Finding the biaxial strain in the (111) plane that gives RbZnF3 (cubic perovskite) a target minimum direct gap

The aim is to find the biaxial strain in the (111) plane that brings the minimum direct gap of RbZnF3 (cubic perovskite) to 4.73 eV, within 0.01 eV. Each run is a PBE calculation in the unnamed code. For reference, the available settings are 0, +0.5, +1 and +1.5 %, and no others.

Starting at 0 %, the calculation gives 4.86 eV.

A value above the target at the outermost setting leaves settings on one side only. The next, +1 %, yields 4.73 eV.

The result meets the target within the tolerance, which ends the search after two runs.